# Dependence of the product of resistivity and mean free path of Ga (Cmce) on pressure

The task is to locate the pressure for which the product of resistivity and mean free path of Ga (Cmce) equals 18.55 ×10⁻¹⁶ Ω m², with a tolerance of 0.08 ×10⁻¹⁶ Ω m². All runs use PBEsol in GPAW. Calculations are available only at 0, 5, 10 and 20 GPa, so the question can be answered only for these settings.

A first calculation is made at 0 GPa and gives 16.92 ×10⁻¹⁶ Ω m². Because the opening run at the extreme end of the range already produced a value below the target, the search could move in one direction only. At 5 GPa the result was 17.03 ×10⁻¹⁶ Ω m². Since the last step did not go far enough, the setting is moved further in the same direction, to 10 GPa, where the result is 17.51 ×10⁻¹⁶ Ω m². A straight line through the last two runs reaches the target at about 20.8 GPa. The nearest available setting is 20 GPa, which gives 18.50 ×10⁻¹⁶ Ω m². In total four runs were needed, as this result falls within the tolerance.